**Picking out one of the crystals of four elements by its formation energy**

Out of 8 crystals of four elements, which one has a formation energy of −0.69 eV/atom, within 0.04 eV/atom? We calculate formation energy one candidate at a time with PBEsol in VASP 6.6.1. Here is the volume per atom of each candidate, from earlier calculations:

| candidate | structure | volume per atom (Å³) |
|---|---|---|
| Al2Ga6SbAs7 | P3m1 | 23.50 |
| Ti2SnPbS6 | P4/mmm | 20.66 |
| MnCdC2O6 | R-3 | 10.74 |
| ZrTaAlC | P-3m1 | 15.49 |
| GaSbAsP | P3m1 | 26.68 |
| ScAlGa2P4 | I2_12_12_1 | 21.50 |
| ZrHfMo2N4 | Cm | 10.60 |
| HfPt2SnS8 | C2/c | 20.99 |

In crystals of four elements, the trend from earlier results is that the formation energy is mostly higher where the volume per atom is larger. We'll let that guide the choice.

Our first calculation is for MnCdC2O6, and it gives −1.45 eV/atom.

This is too low. A crystal with a larger volume per atom is next. This is HfPt2SnS8, with a volume per atom of 20.99 Å³. It gives −0.68 eV/atom.

This crystal fits, and the search ends after two runs.